At which uniaxial strain along z does the shortest interatomic distance of WC (P-6m2) reach 2.184 Å, within 0.002 Å? Calculations with LDA in the unnamed code are used to find out. For this, the options are -3, -2.5, -2, -1.5, -1, 0, +0.5, +1, +1.5 and +3 %, with nothing outside that list.

At 0 %, the first result is 2.179 Å. +1.5 % comes next, because the value is too low and stretching a crystal usually moves its atoms apart. This run gives 2.193 Å. A linear estimate from the last two runs points to about +0.54 %. The closest setting we can use is +0.5 %, and it gives 2.184 Å. This is close enough to 2.184 Å, and the search ends.